The task is to find, among 9 crystals that contain germanium, one whose minimum direct gap is 0.525 eV within 0.100 eV. Calculations use SCAN in VASP 6.6.1, one crystal at a time. The structures used here were relaxed with PBEsol in advance.

Already available for all candidates is the mean atomic mass:

| candidate | mean atomic mass (u) |
|---|---|
| Zr2SiGeO8 (Pm) | 34.3 |
| SiGeO4 (C222_1) | 27.5 |
| Si3Ge (R3) | 39.2 |
| SiGe2Sn (P-4m2) | 73.0 |
| TiGe2SnO6 (P4mm) | 40.8 |
| Si5Ge (P-3m1) | 35.5 |
| Si2GeN4 (Pm) | 26.4 |
| ZrGeO4 (P4/nbm) | 38.0 |
| RbGeCl3 (P2_1/m) | 52.9 |

Earlier results show a pattern for crystals that contain germanium. Those with a higher mean atomic mass mostly have a smaller minimum direct gap, which guides the next pick.

Calculated first, SiGeO4 has a minimum direct gap of 4.975 eV. Above the target. A higher mean atomic mass is tried with RbGeCl3 (52.9 u), which gives 3.948 eV. Too high, so next is SiGe2Sn, with its higher mean atomic mass (73.0 u). It comes out at 0.214 eV. Outcome: no match. The results and the search rule set a window for mean atomic mass from 52.9 u to 73.0 u. No untried candidate lies in the window. The closest result was 0.214 eV, for SiGe2Sn.